For La3BePS4 (P-43m), the biaxial strain in the (001) plane is sought that yields a volume per atom of 25.270 Å³, with a tolerance of 0.040 Å³. Answers are obtained from PET-OMAD-S calculations carried out with UPET. The set of settings at which runs were possible comprises -2, -1, 0, +1 and +2 % and no others.

The search starts at 0 % and returns 24.855 Å³. The value obtained so far is too low. Since stretching a crystal usually gives it more volume, the next run used +2 %, which gave 25.267 Å³. The value thus meets the target of 25.270 Å³ within the stated tolerance, and the search ends here after two runs.